# Locating a target minimum direct gap among crystals of four elements

Suppose we need a crystal with a minimum direct gap of 2.17 eV, within 0.20 eV, from a set of 9 crystals of four elements. Calculations with PBEsol in VASP 6.6.1 are done for one candidate after another.

Earlier calculations provide the mean nearest-neighbour distance of each candidate, and we list these values here.

| candidate | structure | mean nearest-neighbour distance (Å) |
|---|---|---|
| Ga4Sb2AsP | Cm | 2.4599 |
| Li4TeSeO8 | Amm2 | 1.8126 |
| CsGeBrCl2 | P4/mmm | 2.8525 |
| AlGaIn6N8 | P3m1 | 2.0059 |
| Na2PHO4 | P2_1 | 1.5943 |
| Mg2HfSiO6 | Cc | 1.8318 |
| GaInCu2S4 | I-42m | 2.3043 |
| HfTiPb2O6 | I4/m | 2.1097 |
| Li2AuAsS4 | P-42m | 2.2908 |

Earlier results help here. Among crystals of four elements, those whose mean nearest-neighbour distance is larger mostly have a minimum direct gap that is smaller, and this guides the choice. A first calculation for Mg2HfSiO6 yields a minimum direct gap of 4.79 eV. Since the result is too high, we move to Li2AuAsS4, whose mean nearest-neighbour distance of 2.2908 Å is larger. Its result is 0.58 eV. A straight line through the last two results puts the target at a mean nearest-neighbour distance of about 2.1174 Å. Of the remaining candidates, HfTiPb2O6 comes nearest with 2.1097 Å, and it gives 2.30 eV. It matches the target of 2.17 eV, and the search stops with this crystal.